## Finding the right pressure for a target band gap of H3SeC4 (P2_1/c)

We want to find the pressure at which H3SeC4 (P2_1/c) has a band gap of 2.47 eV, to within 0.01 eV. The calculations use r2SCAN+D3(BJ) in the unnamed code. Only the settings 0, 1, 2, 3 and 4 GPa can actually be computed here.

At 4 GPa, the first result is 2.19 eV. We started at the edge of the range and landed too low. From here the search can only go one way, so we try 2 GPa. This gives 2.30 eV. From a linear estimate, the target should lie near -1.1 GPa. The closest setting available is 0 GPa, giving 2.47 eV. This is within the tolerance, and no further runs are needed.